This section describes a search for the share of As replaced by P at which the calculated bulk modulus of Ga5InSb3As3 (Cm) equals 45.2 GPa within 0.4 GPa. All runs used SevenNet-l3i5 as implemented in SevenNet 0.13.0. Runs are available at 0, 33.3, 66.7 and 100 % and at no other settings.

The initial setting of 0 % results in 43.0 GPa.

Since the first run was made at an extreme setting and the value obtained was too low, the remaining settings all lie on one side. Of these, 66.7 % is the next, and it gives 49.2 GPa.

From the last two runs, a linear estimate puts the target at approximately 24 %. At 33.3 %, the closest available setting, the value is 45.4 GPa.

As this falls within the tolerance, the search stops, having taken three runs in total.